The search covers 8 crystals that contain carbon, looking for an effective electron mass of 0.286 mₑ within 0.020 mₑ, and each candidate is calculated individually with HSE06 in VASP 6.6.1.

The candidates and their band gaps, as obtained in earlier calculations, are as follows:

| candidate | band gap (eV) |
|---|---|
| Si3GeC2 (Cmc2_1) | 1.9 |
| SiC (zinc blende) | 2.2 |
| CuCSN (P6_3mc) | 3.5 |
| Mg3ZnC4N8 (C2) | 5.2 |
| InSiCN (P3m1) | 2.7 |
| Ga4SeC2S (I-4) | 2.2 |
| SiC2N4 (Pn-3m) | 5.6 |
| Mg2C3 (Pnnm) | 2.4 |

For crystals that contain carbon, earlier results show that the effective electron mass is mostly larger where the band gap is larger, so the search follows that trend.

Starting with Mg3ZnC4N8, the calculation gives 0.743 mₑ. The result is too high, so a crystal whose band gap is smaller comes next. That is CuCSN (3.5 eV), which gives 0.789 mₑ. For CuCSN the value went the wrong way despite the rule of thumb, which shows that the band gap alone does not decide the outcome. Even so, the search goes on. As the result lies above the target, the search continues with Si3GeC2, where the band gap is smaller at 1.9 eV, and obtains 0.293 mₑ. This is the one we were after, which ends the search after three runs.